**The band gap of crystals of space group R3: finding a match to a target**

One at a time, 13 crystals of space group R3 are calculated with PBE in VASP until one has a band gap of 5.035 eV, within 0.200 eV. All structures had first been relaxed, using PBEsol. The candidates and their known mean atomic mass are as follows:

| candidate | mean atomic mass (u) |
|---|---|
| TiGa3O6 | 35 |
| ZnCdGe2O6 | 42 |
| CoIr3Sn4 | 139 |
| Cr2AlCuSe6 | 67 |
| Hf3Si3N8 | 52 |
| MgZnGe2O6 | 33 |
| Cr2AlCuTe6 | 96 |
| AlIn3O6 | 47 |
| AlGa3O6 | 33 |
| LaY3O6 | 50 |
| YAl3O6 | 27 |
| Cr2AlCuS6 | 39 |
| InNi2AsO6 | 40 |

The choice is guided by earlier results for crystals of space group R3: where the mean atomic mass is higher, values of band gap are mostly lower.

For Cr2AlCuS6, the first candidate, the band gap is 0.000 eV. That is too low, so a crystal with a lower mean atomic mass comes next: YAl3O6, with 27 u. It gives 5.082 eV. The search ends with YAl3O6, at 5.082 eV, after two runs.